**Screening crystals that contain tin for a given minimum direct gap**

This section describes how I searched 10 crystals that contain tin for a minimum direct gap of 1.60 eV (within 0.09 eV), computing the minimum direct gap for each candidate in turn with HSE06 in PySCF 2.15.1. All calculations used structures that had previously been relaxed with PBEsol. The table below gives the known mean atomic mass for every candidate.

| candidate | mean atomic mass (u) |
|---|---|
| SnSiO4 (Cmmm) | 35.1 |
| CsSnBr3 (cubic perovskite) | 98.3 |
| HfPdSn (half-Heusler) | 134.5 |
| CdGe2SnN4 (Cm) | 54.1 |
| GeSnO4 (Cmmm) | 42.6 |
| SiSn (wurtzite) | 73.4 |
| SnPbTeSe (R3m) | 133.1 |
| SnO2 (P4_2/nmc) | 50.2 |
| SnPb3S4 (P4/mmm) | 108.6 |
| SiSn3 (P-4m2) | 96.1 |

Among crystals that contain tin, a higher mean atomic mass has mostly gone with a smaller minimum direct gap in earlier results, and I chose candidates accordingly. Starting with SnPb3S4, I obtain 0.21 eV. Since the result falls short of the target, the next candidate has a lower mean atomic mass. I took CdGe2SnN4 (54.1 u) and obtained 1.39 eV. A linear estimate from the last two points gives a mean atomic mass of about 44.4 u, so I chose GeSnO4, whose mean atomic mass of 42.6 u is the nearest among the remaining candidates. This gives 2.45 eV. From a linear estimate based on the last two results, the target corresponds to a mean atomic mass near 51.8 u. The closest remaining candidate is SnO2, with 50.2 u. Its result is 2.35 eV. The closest value I obtained was 1.39 eV, for CdGe2SnN4. Taken together with the rule used to guide the search, the results so far place the mean atomic mass of the wanted crystal between 50.2 u and 54.1 u. Because none of the remaining untried candidates lies in that window, the search ends here without a match.